We search 11 films with (11-20) faces for one with a surface energy of 1.007 J/m², within 0.040 J/m², and calculate the surface energy with EAM in LAMMPS 22 Jul 2025 for one candidate at a time. The candidates and their mean nearest-neighbour distances, known from earlier calculations, appear in the table.

```
candidate	crystal structure	film	mean nearest-neighbour distance (Å)
Al5Ni2(11-20)	R-3m	4.3 Å	2.5352
AlNiCu2(11-20)	P3m1	4.0 Å	2.5125
TiAl4(11-20)	R-3m	8.8 Å	2.7451
Cu3Au(11-20)	R-3m	4.0 Å	2.4952
AlAg(11-20)	R-3m	10.2 Å	2.7877
Re(11-20)	hcp	5.5 Å	2.6605
Ag(11-20)	hcp	5.7 Å	2.8087
AlCu2Ag2(11-20)	R3m	7.0 Å	2.6157
Co2Ni3Cu2(11-20)	R3m	3.7 Å	2.4598
FeCo(11-20)	R-3m	7.4 Å	2.4625
Al2Cu(11-20)	CdI2 type	5.7 Å	2.5226
```

The search relies on earlier results for films with (11-20) faces, in which a larger mean nearest-neighbour distance mostly comes with a lower surface energy.

1. First we calculate AlCu2Ag2(11-20) and obtain 1.256 J/m².
2. We are above the target and move to a larger mean nearest-neighbour distance: Re(11-20), at 2.6605 Å, yields 2.927 J/m².
3. Re(11-20) does not follow the rule of thumb: its result moves away from the target. Other factors besides mean nearest-neighbour distance play a part, and we keep searching. We are above the target and move to a larger mean nearest-neighbour distance: AlAg(11-20), at 2.7877 Å, yields 1.126 J/m².
4. A linear estimate from the last two results suggests a mean nearest-neighbour distance of roughly 2.7961 Å. The closest remaining candidate is Ag(11-20), with 2.8087 Å, whose calculation yielded 1.007 J/m².

This is the crystal in question, and the search ends after four runs.